Take Al2GaIn4P7 (R3m). Which pressure gives it a mean nearest-neighbour distance of 2.442 Å, to within 0.001 Å? We'll find out by running PBE in SIESTA 5.4.2. Runs are possible at 0, 0.5, 1 and 2 GPa. That's the full list.

Let's begin at 0 GPa. We get 2.464 Å. Our value is too high. Because pressure usually brings the atoms closer together, the next step is 0.5 GPa. It gives 2.458 Å. The straight line through the last two results reaches the target near 1.83 GPa. So next is 2 GPa, the closest we have. That gives 2.442 Å. That is close enough to 2.442 Å. The search is done after three runs.